Our aim was to tune the biaxial strain in the (10-10) plane until the volume per atom of CoAuSi4 (R-3m) came within 0.020 Å³ of 15.489 Å³. All runs were done in VASP 6.6.1 with PBE. Only the settings -0.8, 0, +0.8 and +1.6 % were possible for the runs.

The first run, at 0 %, gives 15.349 Å³.

Since stretching a crystal usually gives it more volume and our value was too low, it made sense to try +0.8 % next. That run gave 15.475 Å³. This is close enough to 15.489 Å³, and we are done after two runs.